To find the pressure for which the lattice parameter b of W2MoO9 (Cmmm) is 12.80 Å (within 0.01 Å), I ran a series of RPBE calculations in SIESTA. Only 0, 2.5, 5, 7.5 and 10 GPa can be used as settings.

I started at 0 GPa, which gives 12.94 Å. The value so far is too high. Since pressure usually shortens the lattice parameters, I moved to 5 GPa, which gave 12.80 Å. This falls within the tolerance, which ends the search after two runs.